### Screening crystals of space group Imma by density

Our target is a density of 4.9 g/cm³, within 0.5 g/cm³, among 12 crystals of space group Imma. The density is calculated one crystal at a time with PET-MAD-S 1.6 in UPET. Here are the candidates with their known mean atomic mass:

```
candidate,mean atomic mass (u)
CdPbTe2,144
LiCuAu,89
TaOs,186
PdPt,151
InCuAu,125
MgZnPt,95
ZrTiSe4,76
Sn,119
BaSrCl2F2,56
InTl,160
SnSeS,77
HfSnTe2S2,103
```

We can use a trend from earlier results. For crystals of space group Imma, the density is mostly higher where the mean atomic mass is higher.

Our first calculation, for InCuAu, gives 11.9 g/cm³. Since the result is above the target, we pick BaSrCl2F2, with a lower mean atomic mass of 56 u. Result: 4.2 g/cm³. Going by a straight line through the last two points, a mean atomic mass of about 62 u should hit the target. The nearest candidate left is ZrTiSe4 (76 u), giving 5.2 g/cm³. That is within the tolerance, so the search is over.